This section searches for the biaxial strain in the (111) plane that brings the electronic permittivity of CaS (rock salt) to 4.973, to within 0.006, using PBE calculations in Quantum ESPRESSO. For this question the available settings are -1.2, 0, +1.2 and +2.4 %. No other values can be computed.

Starting at 0 %, the calculation gives 4.988. With the result too high and only one point so far, a second run at +2.4 % is needed. It yields 4.937. Following a straight line through the last two runs, the target lies near +0.7 %. The next run uses +1.2 %, the nearest setting, and gives 4.959. Between 0 % and +1.2 %, two neighbouring settings, the result passes the target of 4.973, yet neither run lands within the tolerance. The best available setting is +1.2 %, which gives 4.959. Joining the two results with a straight line suggests about +0.6 %.